I went looking among 14 crystals of space group C2/c for one with an electronic permittivity of 3.512 (tolerance 0.100), running VASP 6.6.1 with PBEsol on one candidate after another. Earlier calculations give the minimum direct gap for each candidate, as follows:

| candidate | minimum direct gap (eV) |
|---|---|
| BaS2 | 1.537 |
| CO2 | 7.146 |
| KSbS2 | 1.433 |
| Ga2O3 | 2.654 |
| Al2O3 | 4.585 |
| CsLuC2O6 | 4.580 |
| Li2TiO3 | 2.489 |
| YTaO4 | 4.080 |
| Li2ZrO3 | 3.885 |
| YNbO4 | 3.723 |
| Si2SnO6 | 3.291 |
| CaC2 | 2.411 |
| Mg3Al2N4 | 2.779 |
| NaMgBO3 | 3.672 |

For crystals of space group C2/c, previous results suggest that a larger minimum direct gap tends to mean a lower electronic permittivity, and I picked candidates accordingly. I started with CO2, whose electronic permittivity came out at 3.276. As the last result was too low, the search moved to a smaller minimum direct gap and took Al2O3 (4.585 eV), giving 2.721. The result for Al2O3 moved away from the target, against the rule of thumb, so the minimum direct gap clearly isn't all that counts. I carried on with the search. As the last result was too low, the search moved to a smaller minimum direct gap and took NaMgBO3 (3.672 eV), giving 2.745. Too low. Next I took Ga2O3, whose minimum direct gap is smaller (2.654 eV), and got 3.498. That makes this the crystal I was after, matching 3.512 closely enough.